Finding the biaxial strain in the (0001) plane at which Bi2Sb4Te9 (P-3m1) reaches a target volume per atom

Question: at which biaxial strain in the (0001) plane does the volume per atom of Bi2Sb4Te9 (P-3m1) reach 31.553 Å³, within 0.070 Å³? Calculations with PBE+D3(BJ) in GPAW 26.7.0 answer it. Runs are possible only at -4.5, -3, -1.5 and 0 %.

We start at -4.5 % and get 30.528 Å³.
Because stretching a crystal usually gives it more volume, a value that is too low calls for a step toward -3 %. That run yields 31.025 Å³.
A linear estimate places the target at about -1.4 %. Since -1.5 % is the nearest available setting, the next run uses it and gives 31.523 Å³.
This meets the target of 31.553 Å³ within the tolerance, and the search stops.

This table collects the runs described above and keeps their original order.

| strain (%) | volume per atom (Å³) |
|---|---|
| -4.5 | 30.528 |
| -3 | 31.025 |
| -1.5 | 31.523 |